We searched 13 crystals that contain caesium for a Debye temperature of 94 K within 4 K, calculating one candidate at a time with PBE in VASP.

Below are the volumes per atom of the candidates, as found in earlier calculations.

```
candidate          structure  volume per atom (Å³)
CsRbAu2              Heusler                  39.6
Cs3IBr2                P-6m2                  53.6
Cs2NiF6                Fm-3m                  20.8
Cs2PbF6                Fm-3m                  23.7
CsRbGeF6               F-43m                  20.2
Cs3KBr4                Im-3m                  40.4
CsTlI2                 P-3m1                  52.5
CsTlCl2                P-3m1                  39.2
CsCdCl3     cubic perovskite                  30.2
CsHgSb              P6_3/mmc                  42.4
Cs3KAg2As2                Pm                  36.9
CsSnI2Cl                Pmmm                  44.0
CsAlS2                 Fd-3m                  33.2
```

Earlier results for crystals that contain caesium show that those with a larger volume per atom mostly have a lower Debye temperature, which guides the choice.

Starting with CsAlS2, the Debye temperature comes out as 222 K. Since the value is too high, we pick Cs3IBr2 with its larger volume per atom (53.6 Å³) and obtain 95 K. That matches 94 K within tolerance, and this crystal is the one looked for, found after two runs.